The aim is to find, among 16 crystals of space group P-4, one with a density of 6.322 g/cm³ to within 0.200 g/cm³. Each candidate is calculated in turn with PBEsol in VASP 6.6.1.

The table below lists the mean atomic mass of each candidate, which is already known:

```
candidate      mean atomic mass (u)
CuBSeS                           46
Ti3SnS8                          43
CdPbAsP                         106
TaNb2AsO10                       43
TlCuSeS                          95
Ta3VS10                          65
GaAgSeS                          72
Ta3VO10                          54
Na6AsPS8                         31
Ti3SnSe8                         75
TiSi3O8                          22
Si3GeO8                          24
Sr4MgCdSi4O14                    34
Ti3SnTe8                        107
NaLi3Ga4S8                       36
Ti3SnO8                          33
```

The choice is guided by earlier results for crystals of space group P-4: where the mean atomic mass is higher, the density is mostly higher as well.

The first candidate is Ta3VS10, and its density comes out as 4.896 g/cm³. The value is short of the target, so we pick Ti3SnSe8, whose mean atomic mass is higher at 75 u. The calculation gives 4.500 g/cm³. Against the rule of thumb, Ti3SnSe8 took the value further from the target. The mean atomic mass alone does not decide the outcome, and we go on. To raise the value, the next candidate has a higher mean atomic mass. This is CdPbAsP at 106 u, giving 6.313 g/cm³. This crystal falls within the tolerance and is therefore the match. The search took three runs.